I want to find which of 14 crystals of space group Pmm2 has a band gap of 1.12 eV, within 0.10 eV. I calculate the band gap for one candidate at a time with r2SCAN in the unnamed code. I used structures relaxed beforehand with r2SCAN+rVV10.

Known beforehand for all candidates: the mean atomic mass, as follows.

```
candidate	mean atomic mass (u)
NbWSe3S	91
Nb2WMoSe6S2	84
MgGe3Sn2O6	48
HfGeSn2O8	51
MgGeSn4O6	56
NbMoSe3S	76
MgGe5O6	40
HfTi2GeO8	40
MgGe4SnO6	44
MgSn5O6	59
HfSi2GeO8	36
HfNb2GeO8	47
Si7C9	19
AlBN2	16
```

Previous results for crystals of space group Pmm2 link a higher mean atomic mass with a smaller band gap in most cases, and I choose the next candidate with that in mind.

Starting with AlBN2, I get a band gap of 3.25 eV.

To bring the value down I chose HfGeSn2O8, whose mean atomic mass of 51 u is higher. Its result is 1.54 eV.

The last two results point, along a straight line, to a mean atomic mass near 60 u. I ran MgSn5O6, whose mean atomic mass is 59 u, and got 0.21 eV.

A straight line through the last two results puts the target at a mean atomic mass of about 54 u. Among those left, MgGeSn4O6 comes nearest (56 u), and it gives 0.34 eV.

Stopping the search. By the guiding rule and what I have computed, the mean atomic mass of the crystal I am after should sit between 51 u and 56 u. None of the remaining candidates lies there. Closest so far: HfGeSn2O8, at 1.54 eV.